As2Se3 (C2/m): matching a target minimum optical phonon frequency by adjusting the biaxial strain in the (100) plane

We want to find the biaxial strain in the (100) plane that brings the minimum optical phonon frequency of As2Se3 (C2/m) to 56.80 cm⁻¹, give or take 0.40 cm⁻¹, using PBE+D3(BJ) in the unnamed plane-wave code. Runs can be done at -2, -1, 0, +1 and +2 %, but not at any setting in between or beyond.

The search begins at 0 %, with a result of 52.99 cm⁻¹. That is too low, and one run does not show which way to go, so a second run is made at -1 %. It gives 55.01 cm⁻¹. Drawing a straight line through the last two points puts the target near -1.9 %, so we run at -2 %, the closest setting available, and get 57.02 cm⁻¹. This result is close enough, so no further runs are needed.